Suppose a band gap of 3.077 eV is required, within 0.200 eV. Which of 11 crystals of two elements provides it? We calculate candidates one at a time, using VASP with B1WC. Before these calculations, all structures were relaxed with a different method, r2SCAN. The mean atomic mass of each candidate is already known and listed below.

```
candidate	structure	mean atomic mass (u)
MgTe	R3m	76.0
SiO2	rutile	20.0
SnS	Pnma	75.4
ZnS	zinc blende	48.7
MgTe	wurtzite	76.0
SiO2	C222_1	20.0
MgO	rock salt	20.2
MgTe	NiAs type	76.0
Si9C	I-4	26.5
AlN	wurtzite	20.5
ZnSe	zinc blende	72.2
```

Since earlier results for crystals of two elements show that a higher mean atomic mass mostly comes with a smaller band gap, the mean atomic mass serves as a guide.

1. Starting with MgO, the calculation gives a band gap of 6.273 eV.
2. Too high, then. Next is ZnS, whose mean atomic mass of 48.7 u is higher, and it yields 3.183 eV.

The search ends with ZnS at 3.183 eV, after two runs.